Target: a mean nearest-neighbour distance of 2.4556 Å, with a tolerance of 0.0100 Å. Candidates: 8 crystals of space group Pm that contain sulfur. Each is calculated in turn with LDA in SIESTA 5.4.2. Here are the candidates with their known mean atomic masses:

```
candidate	mean atomic mass (u)
Li2H2SO	11
Ta3NbS10	68
ReWTe2S2	115
Al8Te3Se3S2	56
ZrHf3Se3S5	85
TaVS5	56
Ge2TeS	76
Cd2Sn2Se3S	91
```

We choose candidates with one rule in mind: in earlier results for crystals of space group Pm that contain sulfur, those with a higher mean atomic mass mostly had a larger mean nearest-neighbour distance.

For Cd2Sn2Se3S, the first crystal calculated, the mean nearest-neighbour distance is 2.7593 Å.

The last value is too high. A lower mean atomic mass points to Ta3NbS10, at 68 u, which gives 2.3293 Å.

From the last two results, a linear estimate places the target at a mean atomic mass of about 75 u. Among the candidates left, Ge2TeS with 76 u is nearest. It gives 2.5904 Å.

The search comes up empty this time. Every result so far, together with the rule we followed, points to a mean atomic mass between 68 u and 76 u for the wanted crystal. Yet no untried candidate has a value in that window. Ta3NbS10 came closest, with 2.3293 Å.